For In2SbP (P-4m2), we search for the share of In replaced by Ga that gives a volume per atom of 28.41 Å³ within 0.30 Å³, calculating each setting with PET-MAD-S 1.6 in UPET 0.3.1. Keep in mind that calculations are available only at 0, 25, 50, 75 and 100 %, so the answer has to be one of these settings.

We start at 0 % and obtain 30.05 Å³. Result of the first run, at an extreme setting: too high. Settings on one side are therefore excluded, and 50 % is run next. It gives 27.12 Å³. Drawing a straight line through the last two results, we expect the target at about 28 %. The nearest setting we can use is 25 %, and it gives 28.52 Å³. The target is met within the tolerance, and the search is complete.

The table below lists all runs described above, in the order in which they were made.

```
share replaced (%),volume per atom (Å³)
0,30.05
50,27.12
25,28.52
```